Among 13 crystals of space group I-42m, the one with a mean nearest-neighbour distance of 2.56 Å, within 0.03 Å, is sought. The mean nearest-neighbour distance is calculated for one candidate at a time, with r2SCAN in the unnamed plane-wave code. Known values of mean atomic mass are given for all candidates in the following table.

| candidate | mean atomic mass (u) |
|---|---|
| KMg2InS4 | 41.35 |
| TiZnCu2S4 | 46.07 |
| LuScAl2O6 | 36.99 |
| CdAg2SiSe4 | 84.01 |
| BeAl2SiN4 | 18.39 |
| Ga2InCuTe4 | 103.53 |
| AlAgHg2Te4 | 130.80 |
| SrSn2PbO6 | 62.82 |
| Au2HgSiTe4 | 141.63 |
| Cu3PS4 | 43.73 |
| AlGaIn2Se4 | 80.28 |
| Ga4GeSb2Te | 90.33 |
| CdCu2SnS4 | 60.81 |

Earlier results for crystals of space group I-42m show that those with a higher mean atomic mass mostly have a larger mean nearest-neighbour distance. This is used to guide the choice. First, LuScAl2O6 is calculated. The result is 1.93 Å. Too low a value is found. Next comes AlAgHg2Te4, whose mean atomic mass is higher, at 130.80 u. The result is 2.71 Å. A straight line through the last two results puts the target at a mean atomic mass of about 112.76 u. Of the crystals left, Ga2InCuTe4 comes nearest, with 103.53 u. It gives 2.68 Å. The value is too high. The next candidate, CdAg2SiSe4, has a lower mean atomic mass (84.01 u). For it, 2.43 Å is obtained. A linear estimate points to a mean atomic mass of about 94.16 u. Among the remaining crystals, Ga4GeSb2Te is closest (90.33 u). For it, 2.54 Å is found. The target of 2.56 Å is met by this crystal. The search stops here.